The question here is at which strain along [010] under uniaxial stress the mean nearest-neighbour distance of Al7GaP8 (Pm) reaches 2.3549 Å, within 0.0008 Å. We answer it with PET-MAD-S 1.6 calculations in UPET 0.3.1. The available settings for this search are -2, -1, 0, +1 and +2 %, so the answer has to be taken from these alone.

The initial setting is 0 %, and it gives 2.3685 Å. Because stretching a crystal usually moves its atoms apart, a result that is too high tells us which side of the range to try next. We therefore choose -1 % and obtain 2.3618 Å.

Drawing a straight line through the two most recent points gives roughly -2.0 % for the target. The closest setting we can use is -2 %, and it yields 2.3546 Å. This is within the tolerance, so -2 % is the answer, with a value of 2.3546 Å.